## Finding the biaxial strain in the (110) plane at which Ba2ZrTiO6 (P4/mmm) has the required in-plane stress

The aim is to find the biaxial strain in the (110) plane at which the in-plane stress of Ba2ZrTiO6 (P4/mmm) comes to 4.16 GPa, within 0.50 GPa, using rigid-ion Morse calculations in LAMMPS 22 Jul 2025. The accessible settings are limited to -2, -1, +1 and +2 %, and no intermediate values can be run.

At -1 %, the first run gives -3.17 GPa. So far the result is too low, and more stretching needs more tensile stress. This points to +2 % as the next setting, which yields 5.30 GPa.

The target lies between the results at -1 % and +2 %, so the next run is at +1 %, between the two. It gives 2.81 GPa. Results for the neighbouring settings +1 % and +2 % lie on either side of the target of 4.16 GPa, and both miss the tolerance. Closest is +2 %, which gives 5.30 GPa. A linear estimate between the two puts the target at about +1.5 %.